### Searching among crystals of three elements for a chosen minimum direct gap

Which of 8 crystals of three elements has a minimum direct gap of 0.86 eV, within 0.05 eV? We answer this by calculating candidates one by one with PBEsol in VASP 6.6.1. All structures were first relaxed with rev-vdW-DF2 and then used as they were. The candidates and their known mean atomic mass are these:

```
candidate  structure  mean atomic mass (u)
Mo2Te3Se      P2_1/m                   109
ZnPb2I6         P3m1                   138
WMoTe4         P-6m2                   132
CaPb2I6         P3m1                   135
Mo4Te7Se        P3m1                   113
HgPb2I6         P3m1                   153
WMoSe4          Pmmn                    99
CdPb2I6         P3m1                   143
```

The choice is guided by a trend seen in earlier results for crystals of three elements: a higher mean atomic mass mostly comes with a larger minimum direct gap.

The first candidate is ZnPb2I6, and its minimum direct gap comes out as 1.71 eV. The value lies above the target, so the next candidate should have a lower mean atomic mass. We choose Mo2Te3Se (109 u) and obtain 0.86 eV. This is the crystal that was sought, so the search ends here.